Here it is shown how one of 12 crystals that contain zinc can be found with a maximum zone-centre phonon frequency without LO shift within 20 cm⁻¹ of 321 cm⁻¹. Each calculation is made with r2SCAN in the unnamed code and covers a single candidate. The table below gives the bulk modulus for each candidate, as obtained in earlier calculations.

```json
[
  {"candidate": "Zn2SiGeAs4", "structure": "I-4", "bulk modulus (GPa)": 73.1},
  {"candidate": "Zn3Au", "structure": "Cu3Au type", "bulk modulus (GPa)": 115.5},
  {"candidate": "ZnTe", "structure": "R3m", "bulk modulus (GPa)": 49.6},
  {"candidate": "K2ZnCdBi2", "structure": "P-6m2", "bulk modulus (GPa)": 21.1},
  {"candidate": "ZnCdO2", "structure": "R3m", "bulk modulus (GPa)": 120.7},
  {"candidate": "ZnSiO3", "structure": "R-3", "bulk modulus (GPa)": 215.0},
  {"candidate": "ZnCu2GeSe4", "structure": "I-42m", "bulk modulus (GPa)": 68.0},
  {"candidate": "ZnCdAs4", "structure": "F222", "bulk modulus (GPa)": 49.0},
  {"candidate": "Zn2HgSeS2", "structure": "Cm", "bulk modulus (GPa)": 67.1},
  {"candidate": "MgZn3O4", "structure": "P3m1", "bulk modulus (GPa)": 143.2},
  {"candidate": "ZnHgSe2", "structure": "Cm", "bulk modulus (GPa)": 56.1},
  {"candidate": "ZnCdHgTe3", "structure": "P3m1", "bulk modulus (GPa)": 42.6}
]
```

In earlier results for crystals that contain zinc, crystals with a higher bulk modulus mostly showed a higher maximum zone-centre phonon frequency without LO shift. Candidates are therefore picked with this trend in mind. A value of 206 cm⁻¹ is obtained for ZnHgSe2, the first candidate. This result is too low, so a crystal with a higher bulk modulus is chosen next: Zn2SiGeAs4, whose bulk modulus is 73.1 GPa. It gives 384 cm⁻¹. A straight line through the last two results puts the target at a bulk modulus of about 67.1 GPa. Of the remaining candidates, Zn2HgSeS2 comes nearest, with 67.1 GPa, and gives 322 cm⁻¹. Since the result is close enough to the target, 321 cm⁻¹, this crystal is taken as the answer.